Which pressure gives AlGa2InSb4 (Pmm2) a lattice parameter c of 12.5022 Å, within 0.0200 Å? Runs with PET-OMat-S in UPET settle the question. Calculations are available only at the following settings: 0, 2, 4 and 6 GPa.

A first run is made at 0 GPa. It gives 12.6712 Å. The value so far is too high. Since pressure usually shortens the lattice parameters, the next run uses 4 GPa, which gives 12.3503 Å. A straight line through the two latest runs gives about 2.1 GPa. Rounded to the nearest setting, 2 GPa, the run yields 12.4959 Å. The value falls inside the tolerance around the target, 12.5022 Å, and the search ends.